The electron affinity of films with (100) faces and the search for a match

Among 8 films with (100) faces, we look for one with an electron affinity of 3.5 eV, within 0.1 eV. The electron affinity is calculated for one candidate at a time with r2SCAN+D3(BJ) in the unnamed plane-wave code. The atomic positions and cell shapes come from an earlier relaxation with PBEsol, a different method from the one used for the values themselves.

Earlier calculations already provide the band gap of each candidate, as listed below.

| candidate | crystal structure | film | band gap (eV) |
|---|---|---|---|
| Mg2SiSnN4(100) | I-4 | 9.4 Å | 0.16 |
| Mg5Zn10Te9Se6(100) | – | 11 Å, Se at the surface | 2.12 |
| MgZn2Te3(100) | – | 11 Å, Te at the surface | 2.35 |
| Sr2ZrTiO6(100) | I4/m | 5.6 Å | 4.08 |
| Zn5Se2S3(100) | C2 | 17.3 Å | 1.80 |
| Mg5Zn10Te9S6(100) | – | 11 Å, S at the surface | 1.89 |
| AlIn4As3P2(100) | I-4m2 | 6.3 Å | 0.60 |
| AlIn2Sb2As(100) | Imm2 | 4.4 Å | 1.53 |

Previous results for films with (100) faces point to a pattern. Those with a larger band gap tend to have a smaller electron affinity, and this pattern steers the search.

1. Starting with Zn5Se2S3(100), we find an electron affinity of 4.2 eV.
2. The result is above the target. Turning to a crystal with a larger band gap, we pick MgZn2Te3(100) (2.35 eV) and get 3.3 eV.
3. Joining the last two results with a straight line points to a band gap near 2.23 eV. The closest remaining candidate is Mg5Zn10Te9Se6(100), at 2.12 eV, which yields 3.6 eV.

This result is within the tolerance, and so this crystal is the answer to the search.